Screening crystals of space group Pna2_1 for a given value of band gap

This section searches 10 crystals of space group Pna2_1 for one whose band gap is 2.40 eV, within 0.08 eV. Each candidate is calculated in turn with PBE in VASP 6.6.1. Before these calculations, the structures were relaxed with PBEsol.

The mean atomic mass of each candidate is already known and is listed below.

```
candidate  mean atomic mass (u)
ZnCl2                      45.4
NaInS2                     50.5
LiGaS2                     35.2
NbAsO4                     38.6
MgGeN2                     31.2
SiO2                       20.0
LiInS2                     46.5
GaCuO2                     41.3
ScInN2                     46.9
MgSiN2                     20.1
```

Since earlier results for crystals of space group Pna2_1 show that those with a higher mean atomic mass mostly have a smaller band gap, the mean atomic mass of each candidate offered a guide to where its band gap would lie.

1. For the first candidate, SiO2, the calculated band gap is 5.72 eV.
2. The result is too high. Turning to a higher mean atomic mass, the next candidate is LiInS2 (46.5 u), which gives 2.35 eV.

The search ends here, as this crystal is the one that was looked for.